### Target formation energy across crystals that contain bismuth

This search looks for a formation energy of -2.472 eV/atom, within 0.090 eV/atom, among 12 crystals that contain bismuth, calculating one candidate at a time with r2SCAN in VASP 6.6.1.

The mean nearest-neighbour distance of every candidate is known from earlier calculations:

```
candidate    structure  mean nearest-neighbour distance (Å)
AgBiSe2           R-3m                                 2.90
SnBi              R-3m                                 3.45
AuPdSn4Bi4          C2                                 2.87
GaInBi2         P4/mmm                                 3.26
Ag3Bi2SbTe6      P-3m1                                 3.05
RuBi2             Pnnm                                 2.73
Cu3Bi             Pmmn                                 2.56
CuBiF4            R-3m                                 2.29
Bi2O3           P2_1/c                                 2.16
FeRu2Bi        Heusler                                 2.74
Bi4PIO4           C2/m                                 2.41
Ti2Bi2O7         Fd-3m                                 2.05
```

Among crystals that contain bismuth, earlier results link a larger mean nearest-neighbour distance to a higher formation energy in most cases. The search uses this. The first run, on AgBiSe2, yields -0.318 eV/atom. A smaller mean nearest-neighbour distance should lower the result, so Ti2Bi2O7 (2.05 Å) follows and gives -2.425 eV/atom. That matches the target of -2.472 eV/atom, so this is the crystal sought. The search ends after two runs.